This section searches for the strain along [1-100] under uniaxial stress that gives Al2InAs2P (P3m1) a band gap of 0.80 eV, with a tolerance of 0.01 eV. All runs use WC, as implemented in GPAW. The crystal structures were relaxed beforehand with PBEsol. Calculations are available only at -2.25, -1.5, -0.75 and 0 %.

A first calculation at −2.25 % gives 0.61 eV. With the extreme setting already giving too low a value, only settings in one direction are left to test. Next is −1.5 %, with a result of 0.71 eV. A linear estimate from the last two runs places the target near −0.82 %. The closest setting that can be run is −0.75 %, and it gives 0.80 eV. This run is within the tolerance, and the search concludes after three runs.